The aim here is to find the strain along [11-20] under uniaxial stress at which CaGa2As2 (R-3m) attains a volume per atom of 23.483 Å³, to within 0.030 Å³. The volume per atom is computed with PBE in VASP 6.6.1. Calculations are available only at the following settings: -2, -1, 0, +1 and +2 %.

The search opens with a run at 0 %, which gives 23.735 Å³. The current value is too high, and the physics offers a clear guide here: stretching a crystal usually gives it more volume. Following this, the search turns to -1 %, where the value is 23.605 Å³. A linear estimate from the last two results places the target near -1.9 %. We therefore run at -2 %, the closest available setting, and obtain 23.472 Å³. That result is close enough to the target, so no further runs are needed. In total the search took three runs.